# Finding a target effective hole mass among crystals of space group Cmmm

Using GLLB-SC in GPAW, I compute the effective hole mass of one candidate after another among 10 crystals of space group Cmmm until one is at 0.94 mₑ to within 0.07 mₑ. All geometries come from an earlier relaxation with r2SCAN. I collected the band gap of the candidates from earlier calculations:

| candidate | band gap (eV) |
|---|---|
| SiGeO4 | 5.514 |
| Si3SnO8 | 6.156 |
| Zr3HfO8 | 6.686 |
| SrSeS | 2.102 |
| PbBrCl | 4.454 |
| Y3NbO7 | 4.949 |
| HfSn3O8 | 4.228 |
| HfTi3O8 | 3.964 |
| SnBrCl | 2.783 |
| Ta2O5 | 4.464 |

I go by a trend among crystals of space group Cmmm: a larger band gap usually comes with a larger effective hole mass.

1. For Zr3HfO8, the first candidate, the result is 3.49 mₑ.
2. Too high. I moved to SrSeS, whose band gap is smaller (2.102 eV), and got 0.97 mₑ.

This is within tolerance, so the search ends here after two runs.